For GaInSb2 (P4/mmm), the question is which strain along [110] under uniaxial stress gives a Fermi velocity of 8.62 ×10⁵ m/s, with a tolerance of 0.02 ×10⁵ m/s. The runs use LDA (VWN) in FLEUR MaX-R8.1. All structures used here had previously been relaxed with r2SCAN. Calculations are available only at 0, +1, +2 and +3 %.

The calculation at 0 %, the first in the series, gives 8.75 ×10⁵ m/s. The search began at the end of the range of settings, where the result came out too high. This leaves settings on one side only. With +2 % the calculation gives 8.50 ×10⁵ m/s.

The last two runs, joined by a straight line, point to about +1.0 %. The nearest setting on offer is +1 %. It gives 8.62 ×10⁵ m/s. The target is reached within the tolerance, and the search finishes here.